Selecting from crystals that contain barium by volume per atom

The task: find, among 12 crystals that contain barium, a crystal whose volume per atom equals 11.940 Å³ to within 0.700 Å³. LDA calculations in GPAW handle one candidate at a time.

The candidates and their known mean atomic masses:

| candidate | structure | mean atomic mass (u) |
|---|---|---|
| BaGe2 | CdI2 type | 94 |
| BaCaHf2O6 | Pm | 63 |
| BaZnAsF | P4/nmm | 74 |
| Ba2AgAuSb2 | P-6m2 | 137 |
| Ba2ZrHfO6 | Fm-3m | 64 |
| BaTaO3 | cubic perovskite | 73 |
| BaFe2P2 | I4/mmm | 62 |
| BaCaTi2O6 | I-42m | 37 |
| BaAgTeF | P4/nmm | 98 |
| Ba2HfTiO6 | P4/mmm | 60 |
| BaTe | rock salt | 132 |
| Ba2NbAlO6 | Fm-3m | 49 |

We let earlier results guide the choice: for crystals that contain barium, the volume per atom is mostly larger where the mean atomic mass is higher.

A first calculation for Ba2ZrHfO6 yields 14.133 Å³. That is too high, so we take a crystal with a lower mean atomic mass: Ba2HfTiO6, with 60 u. It gives 13.158 Å³. The value lies above the target, so the next candidate has a lower mean atomic mass: Ba2NbAlO6 at 49 u, giving 12.216 Å³. That matches the target 11.940 Å³ within the tolerance, and the search stops at this crystal after three runs.